### Dependence of the lattice parameter a of CdCu2SnTe4 (I-42m) on share of Te replaced by S

The aim was to find the share of Te replaced by S at which the lattice parameter a of CdCu2SnTe4 (I-42m) reached 6.114 Å, within 0.008 Å. This was determined by calculations with PBEsol in GPAW 26.7.0. No settings other than 0, 6.25, 12.5 and 25 % could be used for the runs.

The initial setting was 6.25 %, for which 6.155 Å was obtained. The value was above the target. To establish the direction of change, a second run was made at 25 %, and it gave 6.025 Å. A linear estimate from the last two runs placed the target near 12.2 %. The run was made at the closest available setting, 12.5 %, and gave 6.111 Å. As this was within the tolerance, the search stopped at that point.